# Solution: choosing among crystals of space group P3m1 by density

Problem: which of 15 crystals of space group P3m1 has a density of 5.365 g/cm³, to within 0.200 g/cm³? We calculate the density with r2SCAN in VASP, one candidate at a time. As a guide we use the mean atomic mass, known for all candidates and listed below.

| candidate | mean atomic mass (u) |
|---|---|
| MgCd2HgS4 | 72 |
| Sc2BN3 | 24 |
| TiSi2GeO8 | 25 |
| CdHgTeS | 118 |
| Ga2BAs3 | 63 |
| AlCoCuIr | 85 |
| Al4Ir2Ru2Mo | 88 |
| Si2GeSnC2 | 45 |
| CuAgSnBi | 125 |
| TiNb3Mo2C3 | 62 |
| Si2Ge3Sn3 | 79 |
| Ti2Cu3Ag | 66 |
| TiNbWC3 | 60 |
| Zn4TeSe3 | 78 |
| CoCuMo2 | 79 |

Earlier results for crystals of space group P3m1 show that those with a higher mean atomic mass mostly have a higher density. We use this to decide which candidate to try next. The first calculation, for MgCd2HgS4, gives 4.815 g/cm³. The result is below target, so Zn4TeSe3, with a higher mean atomic mass of 78 u, is next. It gives 5.375 g/cm³. We have found the crystal we were looking for, after two runs.